Finding the biaxial strain in the (0001) plane that gives MoSe2 (P6_3/mmc) a chosen mean nearest-neighbour distance

The question is this. At what biaxial strain in the (0001) plane does the mean nearest-neighbour distance of MoSe2 (P6_3/mmc) reach 2.5231 Å, within 0.0010 Å? We answer it with PBE+D3(BJ) calculations in GPAW. Runs are only possible at -3, -2, -1 and 0 %.

At 0 %, the starting point, the value is 2.5257 Å. The result so far is too high. Physics gives a guide here: stretching a crystal usually moves its atoms apart. Following it, we choose -1 % and obtain 2.5194 Å. We stop here with no setting found. Between the neighbours -1 % and 0 %, the results straddle 2.5231 Å. Neither is within the tolerance. 0 % is nearest, giving 2.5257 Å. A straight line through both results hits the target at around -0.4 %.